This entry searches 9 crystals with the Heusler structure for one with a minimum optical phonon frequency of 80.56 cm⁻¹, within 4.00 cm⁻¹. Candidates are calculated one by one with PBEsol in VASP 6.6.1. The table below gives the mean nearest-neighbour distance of every candidate. These values come from earlier calculations.

| candidate | mean nearest-neighbour distance (Å) |
|---|---|
| NbAlFe2 | 2.5321 |
| TaZn2Ru | 2.6357 |
| LiPd2Sn | 2.7078 |
| MgZn2Au | 2.7203 |
| LiGa2Rh | 2.5936 |
| MnAg2Sn | 2.8418 |
| MgIr2Si | 2.5867 |
| CsNa2Bi | 3.5178 |
| MgNi2Sb | 2.6402 |

For crystals with the Heusler structure, earlier results indicate that the minimum optical phonon frequency is mostly lower where the mean nearest-neighbour distance is larger. The search uses this to decide which candidate to try.

1. Starting with TaZn2Ru gives a minimum optical phonon frequency of 114.06 cm⁻¹.
2. Too high. Next is a crystal with a larger mean nearest-neighbour distance, MnAg2Sn at 2.8418 Å. Result: 103.13 cm⁻¹.
3. Above the target. A larger mean nearest-neighbour distance is needed, so CsNa2Bi comes next, with 3.5178 Å. Its result is 51.54 cm⁻¹.

No match found. Going by the results so far and the search rule, the wanted crystal should have a mean nearest-neighbour distance from 2.8418 Å to 3.5178 Å. No untried candidate has a mean nearest-neighbour distance in this range. The closest result was 103.13 cm⁻¹, for MnAg2Sn.